To find the biaxial strain in the (001) plane at which the density of Zn3Hg2Te5 (I-4m2) comes to 6.506 g/cm³ within 0.010 g/cm³, we ran SevenNet-l3i5 calculations in SevenNet. Runs were only possible at -3, -1.5, 0, +1.5 and +3 %.

At 0 %, the first calculation gave 6.348 g/cm³. Because stretching a crystal usually lowers its density and the last result was too low, the next setting followed directly: -3 %. Its run gave 6.500 g/cm³. This was within the tolerance, so the search ended after two runs.